## A search among crystals that contain tantalum for a chosen band gap

In this section I look among 11 crystals that contain tantalum for one whose band gap is 4.1 eV, to within 0.1 eV. Each candidate was calculated in turn with G0W0@PBEsol, using VASP 6.6.1. The atomic positions and cell shapes are those obtained by an earlier relaxation with LDA.

For each candidate the mean atomic mass is already known. It is listed in the following table.

```
candidate         structure  mean atomic mass (u)
Ba2TaAlO6            P4/mmm                    58
TaVO5                    Pm                    45
NaTaO3     cubic perovskite                    50
TaAlPb2O6            P4/mmm                    72
LiTaO3                  R3c                    47
Ca2TaAlO6              I4/m                    38
ScTaO4                P-4m2                    48
LaTaO4                P-4m2                    64
Li2TaNbO6                R3                    38
YTaO4                 P-4m2                    56
TaAlO4                P-4m2                    45
```

My choice is guided by earlier results for crystals that contain tantalum, in which those with a higher mean atomic mass mostly show a smaller band gap.

I began with YTaO4, for which the band gap comes out as 3.9 eV.

Too low. The next choice is therefore NaTaO3, with a lower mean atomic mass of 50 u. Its result is 3.7 eV.

The result for NaTaO3 does not follow the rule of thumb and lies further from the target. The mean atomic mass is therefore not the only factor, and I continue. As the value is too low, I went on to LiTaO3, whose mean atomic mass of 47 u is lower. The calculation gives 5.5 eV.

On a linear estimate, the target corresponds to a mean atomic mass of about 49 u. Among the candidates not yet tried, ScTaO4 is closest with 48 u. Its result is 4.0 eV.

That matches the target of 4.1 eV, and the search among the crystals is complete.